Matching a set minimum direct gap for SrZrAl2O6 (R32) by varying the pressure

This entry records a search for the pressure that brings the minimum direct gap of SrZrAl2O6 (R32) to 3.66 eV, with a tolerance of 0.01 eV. Each run uses PBE in CP2K. Results can only be obtained for 0, 3, 6 and 12 GPa.

A first run at 0 GPa yields 3.58 eV. With the first result too low at an end of the range, only one side of the settings was left to try. Setting 3 GPa came next and yielded 3.60 eV.

A straight line through the last two runs reaches the target at about 12.0 GPa. The nearest available setting is 12 GPa, which gives 3.66 eV. That is close enough to the target of 3.66 eV, and the search stops after three runs.

For reference, the runs are summarised here in the sequence in which they were made.

```
pressure (GPa),minimum direct gap (eV)
0,3.58
3,3.60
12,3.66
```